This search looks for the biaxial strain in the (001) plane that gives W7Mo (C2/m) a density of 18.32 g/cm³, with a tolerance of 0.01 g/cm³. All runs use PET-OMAD-S in UPET. Runs are available only at 0, +0.5, +1 and +1.5 %.

The run at +1.5 % comes first and gives 18.03 g/cm³. So far the value was too low. The next setting, +1 %, lies on the side indicated by the fact that stretching a crystal usually lowers its density. Its result was 18.13 g/cm³. A straight line through the last two runs reaches the target at about +0.05 %. The nearest available setting, 0 %, gives 18.32 g/cm³. This is within the tolerance. The search ends after three runs.